Goal: a band gap of 3.926 eV ± 0.090 eV among 12 crystals that contain mercury. Candidates are calculated one by one (HSE06@PBE, GPAW 26.7.0). Before these calculations, the structures were relaxed using r2SCAN.

Candidates with their known mean atomic mass:

```
candidate       structure  mean atomic mass (u)
Cd2HgF6             P-3m1                    60
HgPt3O6              Cmmm                    88
MgCdHgTe3            Imm2                   120
AgHgSbS3               Cc                    88
Zn3HgS4                Pm                    66
Hg2GeSe4              I-4                   113
MgCdHg2S4            Pmm2                    83
Cd5HgS6              P3m1                    80
HgPb3Se2S2             Cm                   131
Mg2Cd2HgTe2Se3         P1                    97
Ba2HgB2O6            R-3m                    54
Zn2HgS3              P3m1                    71
```

For crystals that contain mercury, earlier results link a higher mean atomic mass mostly to a smaller band gap. The next candidate is picked accordingly.

The first candidate is Zn2HgS3, with a band gap of 1.309 eV.

Below the target, so a lower mean atomic mass is needed: Cd2HgF6, at 60 u, gives 3.915 eV.

This is the crystal sought. The search took two runs.